### Screening crystals of four elements for a set value of effective electron mass

The goal is a crystal with an effective electron mass of 0.416 mₑ, within 0.010 mₑ, from among 14 crystals of four elements. Each candidate is computed separately using PBE+D3(BJ) in CP2K. For each candidate, the minimum direct gap is already available from previous calculations.

| candidate | minimum direct gap (eV) |
|---|---|
| RbSrIBr2 (P4/mmm) | 3.880 |
| Cs2NaAlCl6 (Fm-3m) | 3.942 |
| Na4SrSe2F2 (P4/mmm) | 1.446 |
| Li2MgGeO4 (C2/m) | 3.266 |
| Cs2Pb2I3Cl3 (P-4m2) | 1.744 |
| SiGeSn2O8 (Pm) | 1.097 |
| Al3InSbAs3 (Ima2) | 0.639 |
| AlGaIn2O6 (Cm) | 1.677 |
| SrCuBiSe3 (Cmcm) | 1.312 |
| Li2CdGeO4 (C2/m) | 2.062 |
| MgInS2I (P2/m) | 1.313 |
| MgZnSn2O6 (R3) | 1.806 |
| MgZn2Cd2Te5 (R3m) | 0.781 |
| Al3Ga3SbAs5 (Cm) | 0.525 |

Previous results for crystals of four elements relate the two properties. Those with a larger minimum direct gap mostly have a larger effective electron mass, and this directs the choice.

The search starts with SrCuBiSe3, which gives 0.250 mₑ. The result falls short of the target. The next candidate should have a larger minimum direct gap, and Li2CdGeO4, at 2.062 eV, is chosen. It yields 0.348 mₑ. This is too low, so a crystal with a larger minimum direct gap is next: Li2MgGeO4, with 3.266 eV. It gives 0.413 mₑ. This crystal fulfils the condition. The search ends after three runs.